# Finding a crystal with a given Young's modulus among crystals of space group P3m1 that contain carbon

We are looking for a crystal among 11 crystals of space group P3m1 that contain carbon whose Young's modulus is 68 GPa to within 10 GPa. The Young's modulus is calculated for one candidate after another, using PET-MAD-S 1.6 in UPET 0.3.1.

Earlier calculations already give the formation energy of each candidate, as listed in the following table.

| candidate | formation energy (eV/atom) |
|---|---|
| Si2Sn3C3 | 0.72 |
| Hf2NbC2N | -1.24 |
| TiSi2C3 | -0.26 |
| Ge2Pb5C3 | 1.08 |
| Si7SnC8 | -0.12 |
| HfSi2C3 | -0.18 |
| ZrSi2C3 | -0.11 |
| TaMo2CN2 | -0.59 |
| BaCd2TeC | -0.10 |
| Si2Ge2PbC | 0.35 |
| Si4Ge2SnC3 | 0.35 |

A useful guide here comes from earlier results for crystals of space group P3m1 that contain carbon. In these, a higher formation energy is mostly found together with a lower Young's modulus, and we chose candidates accordingly.

We begin the search with Si7SnC8 and obtain a Young's modulus of 370 GPa. That lies above the target, so we move to Ge2Pb5C3, which has a higher formation energy of 1.08 eV/atom. The calculation gives 65 GPa. This crystal fulfils the target of 68 GPa. It is the one we were looking for, found after two runs.